# Determination of the biaxial strain in the (110) plane at which AlAs (zinc blende) attains a given minimum direct gap

The question to be answered is at which biaxial strain in the (110) plane the minimum direct gap of AlAs (zinc blende) reaches 2.480 eV, within 0.020 eV. It is answered by calculations with r2SCAN in VASP 6.6.1. It is assumed that runs are possible at -1.6, -0.8, 0, +0.8 and +1.6 % and at no other settings.

The first run, at 0 %, gives 2.637 eV. This is too high, and from a single run the direction of the next step cannot be known. A second run is therefore made at +0.8 %, giving 2.469 eV. The target of 2.480 eV is thus met within the tolerance, and the search is complete after two runs. If the results are interpolated, exactly 2.480 eV is expected at about +0.748 %.